Our question: among 13 crystals of space group Im-3m, which one has an elastic constant C44 of 67 GPa, to within 5 GPa? Each candidate is calculated separately with MACE-MPA-0 in MACE 0.3.16.

From earlier calculations, we already know the mean nearest-neighbour distance of each candidate. They are listed here.

| candidate | mean nearest-neighbour distance (Å) |
|---|---|
| Ti4Al6Co7 | 2.4781 |
| Ti3AlRh4 | 2.6646 |
| V7Pt | 2.6028 |
| Cs4SnPb3Br12 | 3.2323 |
| Ca3Au8 | 2.8794 |
| NiRu7 | 2.6298 |
| NbIn7 | 3.1633 |
| Cs4CaPb3Br12 | 3.2060 |
| Mn3AlIr4 | 2.6317 |
| V7Rh | 2.5953 |
| Ca3Cu8 | 2.6301 |
| Fe7W | 2.5064 |
| Nb3W5 | 2.7927 |

A useful pattern from earlier results: among crystals of space group Im-3m, a larger mean nearest-neighbour distance mostly comes with a lower elastic constant C44. We will use this as a guide.

First up is Fe7W, for which we obtain 123 GPa. Too high. The next candidate should have a larger mean nearest-neighbour distance, so we take Ca3Au8, at 2.8794 Å, and get 17 GPa. From a linear estimate through the last two points, the target lay near a mean nearest-neighbour distance of 2.7035 Å. The nearest candidate left was Ti3AlRh4, with 2.6646 Å. Its result was 64 GPa. This is within the tolerance of the target, so this crystal is the one we were looking for.